Which of 12 crystals of three elements has a formation energy of -0.46 eV/atom, within 0.08 eV/atom? We calculate the formation energy for one candidate at a time with PBE in VASP. For each candidate, the mean nearest-neighbour distance is known from earlier calculations. The table shows these values.

| candidate | structure | mean nearest-neighbour distance (Å) |
|---|---|---|
| Al2AsP | Pm | 2.409 |
| W2SeO9 | P4/mmm | 1.891 |
| Al5Cu3Pt2 | P4/mmm | 2.623 |
| BaLaAl8 | Cmmm | 2.805 |
| TiNbAl6 | P4/mmm | 2.718 |
| ScIn3O6 | R32 | 2.127 |
| InCu2Sb | Pmma | 2.638 |
| LaLuF6 | P2/m | 2.271 |
| CoPd3Si8 | R-3m | 2.413 |
| CoCuPt2 | P-6m2 | 2.651 |
| Nb3Ru2N5 | R-3m | 2.152 |
| YSc2N3 | Pmmm | 2.302 |

For crystals of three elements, earlier results link the two properties. Those with a larger mean nearest-neighbour distance mostly have a higher formation energy. The next candidate is chosen on this basis.

Candidate 1 is YSc2N3, with a result of -1.79 eV/atom.

This is too low. So a crystal with a larger mean nearest-neighbour distance is next: Al5Cu3Pt2, with 2.623 Å. It gives -0.49 eV/atom.

This is the crystal the search looked for.